The question here is the pressure at which Zn2TeSe (P-4m2) attains a volume per atom of 22.6 Å³, within 0.1 Å³, and it is answered by calculations with LDA in CP2K 2026.2. Runs could be performed at 0, 2, 4 and 6 GPa and at no other settings.

The search begins at 0 GPa, which gives 24.5 Å³. Here the value was too high, and pressure lowers the volume per atom. The next setting chosen on that basis was 4 GPa, giving 23.2 Å³. On a straight line through the two latest results, the target falls at about 5.8 GPa, and the run at 6 GPa, the nearest available setting, gives 22.6 Å³. The result falls within the tolerance, which concluded the search.